# Volume per atom of CoIr (R-3m) as a function of biaxial strain in the (0001) plane

The goal is a volume per atom of 12.72 Å³ for CoIr (R-3m), within 0.02 Å³. The setting varied is the biaxial strain in the (0001) plane. Calculations use SevenNet-l3i5 in SevenNet. Calculations are restricted to the settings -2.25, -1.5, -0.75 and 0 %.

The first run is at -1.5 %. It gives 12.45 Å³.

The value so far is too low. Since stretching a crystal usually gives it more volume, the next setting is taken from the side this points to. That setting is -0.75 %. It gives 12.58 Å³.

Fitting a straight line to the last two runs gives an estimate of +0.06 %. The run is made at 0 %, the nearest available setting. The result is 12.72 Å³.

This value lies within the tolerance. The search is complete after three runs.